To find the strain along [001] under uniaxial stress at which ZrO2 (P2_1/c) has a uniaxial stress of −1.528 GPa within 0.300 GPa, runs at several settings are calculated with LDA in VASP. Calculations are available only at -2, -1, +1 and +2 %.

The first run, at +2 %, gives 3.570 GPa. So far the value is too high. It is known that more stretching needs more tensile stress, and this points to +1 % as the next setting. The calculation there gives 1.607 GPa. The last two runs, joined by a straight line, point to about −0.6 %. The nearest setting on offer is −1 %. It gives −1.558 GPa. This meets the target of −1.528 GPa within the tolerance, which ends the search.